This entry searches 9 crystals of space group P4/mmm for a formation energy of -1.373 eV/atom. A deviation of 0.090 eV/atom is accepted. Each candidate is calculated in turn with SevenNet-0 in SevenNet 0.13.0.

Earlier calculations provide the mean nearest-neighbour distance for all candidates. The table gives them.

```
candidate  mean nearest-neighbour distance (Å)
GaFe6Sn                                 2.5687
TaNbCo2                                 2.6081
ScTaPb2O6                               2.1621
HfTiPC                                  2.4224
SrCaRu2O6                               2.1391
Ta3Nb                                   2.8758
NiCu2Ag                                 2.6394
RbMgCuF4                                2.1753
In6Pt                                   2.9372
```

The choice of candidate follows a rule for crystals of space group P4/mmm. In earlier results, a larger mean nearest-neighbour distance mostly came with a higher formation energy.

The first candidate is TaNbCo2. Its formation energy comes out as -0.085 eV/atom. The target is lower. Hence RbMgCuF4 is tried, whose mean nearest-neighbour distance is smaller at 2.1753 Å. Its value is -2.401 eV/atom. If the last two results are joined by a straight line, the target corresponds to a mean nearest-neighbour distance of roughly 2.3674 Å. Among those not yet calculated, HfTiPC (2.4224 Å) is nearest, and the result is -0.770 eV/atom. The search ends without a match. The results so far and the rule that guided the search place the wanted mean nearest-neighbour distance between 2.1753 Å and 2.4224 Å. No untried candidate has a mean nearest-neighbour distance in that range. The closest result was that of HfTiPC, at -0.770 eV/atom.